The question here is which share of Ba replaced by Ca gives Ba3SrNb2O9 (P-3m1) a lattice parameter a of 5.937 Å, within 0.010 Å. It is answered by a series of AM05 calculations in VASP. Calculations are available only at the settings 0, 33.3, 66.7 and 100 %.

The search begins at 66.7 %, where the result is 5.797 Å. The value is below the target, and one result alone does not indicate the direction to go. A second run at 0 % gives 5.932 Å. This is close enough to the target of 5.937 Å, and the search stops.